The question here is at which strain along [1-100] under uniaxial stress the volume per atom of Ti (P6/mmm) reaches 15.83 Å³, within 0.01 Å³. We answer it with LDA calculations in VASP 6.6.1. Runs can be done at -1, -0.5, 0, +0.5 and +1 %, but not at any setting in between or beyond.

A first calculation at 0 % yields 15.79 Å³.

So far the value is too low. Since stretching a crystal usually gives it more volume, the next setting to try is +1 %, which gives 15.86 Å³.

Drawing a straight line through the last two points puts the target near +0.57 %, so we run at +0.5 %, the closest setting available, and get 15.83 Å³.

That is close enough to the target of 15.83 Å³, so the search ends after three runs.